Calculations with PBE in VASP 6.6.1 are used to determine the pressure at which the mean nearest-neighbour distance of MgZn2O3 (Imm2) equals 1.922 Å, within 0.004 Å. Runs can be performed at 0, 5, 10, 15 and 20 GPa, and at no other setting.

The first run, at 10 GPa, gives 1.944 Å. It is known that pressure usually brings the atoms closer together. As the value was too high, the search moved to 15 GPa, and the result was 1.925 Å. This meets the target within the tolerance. In total, two runs were needed.